This search aims to find the pressure at which Ta (bcc) attains a density of 16.96 g/cm³, to within 0.02 g/cm³, using r2SCAN calculations in the unnamed plane-wave code. Runs were possible at 0, 1.5, 3 and 4.5 GPa and at no other settings, which limits the question to these points.

The first run, at 0 GPa, gives 16.65 g/cm³. The value so far was too low. Because pressure raises the density, the next run used 1.5 GPa, which gave 16.78 g/cm³. The straight line through the two latest points crosses the target at about 3.6 GPa, and the nearest available setting, 3 GPa, yields 16.90 g/cm³. The direction was right, the distance not yet sufficient, so the next run at 4.5 GPa gives 17.01 g/cm³. The target of 16.96 g/cm³ falls between the results for 3 GPa and 4.5 GPa, and since no setting lies between these two, the search stops here without success. Of the pair, 4.5 GPa comes closest, at 17.01 g/cm³. A linear estimate between the two gives about 3.8 GPa.